We search 12 crystals that contain oxygen for a minimum direct gap of 2.096 eV, within 0.100 eV. Candidates are calculated one by one with PBEsol+D3(BJ) in GPAW. The structures were relaxed beforehand with PBE.

We already have the mean atomic mass for all candidates. The table lists it.

| candidate | structure | mean atomic mass (u) |
|---|---|---|
| Mg2Ga2O5 | P2_1/m | 29.78 |
| KBe2BCl2O3 | R32 | 20.76 |
| Mg2SiSnO6 | Cm | 29.14 |
| AlGa2InO6 | Cm | 37.72 |
| Li2AlGaO4 | C2/m | 21.82 |
| SnC2O6 | C222 | 26.53 |
| MgI2O6 | P2_1 | 41.57 |
| GaInO3 | R32 | 46.51 |
| BaO2 | I4/mmm | 56.44 |
| Ge2SnO6 | C222 | 40.00 |
| Zn3CdO4 | Cm | 46.57 |
| MgIn4CdO8 | F-43m | 51.71 |

Earlier results for crystals that contain oxygen link the two properties: a higher mean atomic mass usually means a smaller minimum direct gap. We use this to choose. We start with Mg2SiSnO6, which gives 2.366 eV. We need to come down, so we choose Mg2Ga2O5, whose mean atomic mass is higher, at 29.78 u. This gives 2.471 eV. The result for Mg2Ga2O5 moved away from the target, against the rule of thumb. So mean atomic mass is not all that counts. The search goes on. We need to come down, so we choose AlGa2InO6, whose mean atomic mass is higher, at 37.72 u. This gives 2.117 eV. The target was 2.096 eV, and this crystal meets it. We stop after three runs.